## Finding the biaxial strain in the (10-10) plane at which Cr3Fe2O8 (R3m) reaches a target volume per atom

The question is at which biaxial strain in the (10-10) plane the volume per atom of Cr3Fe2O8 (R3m) reaches 10.1 Å³, within 0.1 Å³. This can be answered with calculations using PBEsol in VASP. Of all the settings one might want, only -2, -1, 0, +1 and +2 % can actually be computed.

The first run, at 0 %, gives 10.4 Å³. Here it helps to recall that stretching a crystal usually gives it more volume. The value is currently too high, so the next run uses -1 % and gives 10.3 Å³. From a straight line through the two most recent results, the target should be at about -3.0 %. The run at -2 %, as close as possible to that, gives 10.1 Å³. That counts as a match for the target, and the search is finished after three runs.